### Worked solution: a target effective electron mass among crystals that contain germanium

I search 15 crystals that contain germanium for an effective electron mass of 0.40 mₑ, allowing 0.01 mₑ. One candidate at a time, I compute the effective electron mass with rev-vdW-DF2 in VASP 6.6.1.

For each candidate I already know the band gap from earlier calculations:

| candidate | band gap (eV) |
|---|---|
| Ge4SeS3 (Imm2) | 0.41 |
| YbGeBiCl (R3m) | 0.58 |
| CdGeO2 (P4/nmm) | 1.32 |
| GeBi2Sb2I2 (R-3m) | 0.30 |
| Si3GeO8 (I-42m) | 3.66 |
| GeICl (Pnma) | 2.43 |
| ZnGe2SnO4 (Cm) | 1.20 |
| Ge3SnSe3S (R3m) | 0.34 |
| Ge7SnSe6S2 (Pm) | 0.59 |
| Ge4SnTe2S3 (R3m) | 0.33 |
| Ge5Sn3Se8 (P1) | 0.60 |
| SiGe3S8 (I-42m) | 0.93 |
| GePbPBr (Pmn2_1) | 0.49 |
| In2Ge2O5 (P-3m1) | 0.31 |
| AlGePS (P3m1) | 0.81 |

I choose using a trend from earlier results for crystals that contain germanium: where the band gap is larger, the effective electron mass is mostly larger as well.

1. I start with GePbPBr, whose effective electron mass comes out as 0.33 mₑ.
2. The result is below the target. Next I try SiGe3S8, whose band gap is larger (0.93 eV), and obtain 0.28 mₑ.
3. With SiGe3S8 I went further from the target, contrary to the rule of thumb. The band gap alone does not decide the matter, and I go on. Since that falls short, I pick CdGeO2, with the larger band gap of 1.32 eV. Its result is 0.56 mₑ.
4. The straight line through the last two results crosses the target at a band gap of about 1.10 eV. I therefore calculate ZnGe2SnO4 (1.20 eV), which gives 0.40 mₑ.

The result is within the tolerance, so this is the crystal I wanted.